The question was which of 12 crystals that contain titanium had a density of 5.2 g/cm³, within 0.1 g/cm³. We calculated the density one candidate at a time, with PBEsol in the unnamed plane-wave code. We already had the mean atomic mass for each candidate, as the table below shows.

```
candidate,structure,mean atomic mass (u)
Ti3Al,P-6m2,42.6
Ti5Si3,P6_3/mcm,40.4
Ti2O,P6_3/mmc,37.2
Ti2InC,P6_3/mmc,55.6
Ti5Si,R-3m,44.6
Ti2InB2,P-6m2,46.4
TiB,P6_3/mmc,29.3
TiNi,CsCl type,53.3
TiAl3,Pmm2,32.2
TiPd,Pmma,77.1
Ti3GeC2,P6_3/mmc,40.0
TiH,rock salt,24.4
```

The choice was guided by earlier results for crystals that contain titanium, where those with a higher mean atomic mass mostly also had a higher density.

The search began with Ti3GeC2, at 5.5 g/cm³. The value was too high. Next came Ti2O, a crystal with a lower mean atomic mass (37.2 u), and it gave 5.2 g/cm³. That result met the target, and we were done after two runs.